Biaxial strain in the (0001) plane required for a target band gap in GaIn3Te4 (P3m1)

Search over biaxial strain in the (0001) plane for GaIn3Te4 (P3m1). Goal: band gap 0.983 eV ± 0.020 eV. Each run uses r2SCAN+D3(BJ) in VASP 6.6.1. The available settings are limited to -3, -2, -1 and 0 %.

The first run, at 0 %, gives 0.571 eV. The first run used the setting at one end of the range, and its value came out too low. That leaves only the settings on one side, so -1 % is tried next. It gives 0.771 eV. The last two runs, joined by a straight line, put the target near -2.1 %. The run at -2 %, the closest setting available, gives 0.909 eV. A straight line through the last two runs reaches the target at about -2.5 %. The nearest available setting, -3 %, gives 0.984 eV. This meets the target of 0.983 eV within tolerance, so no further runs are needed.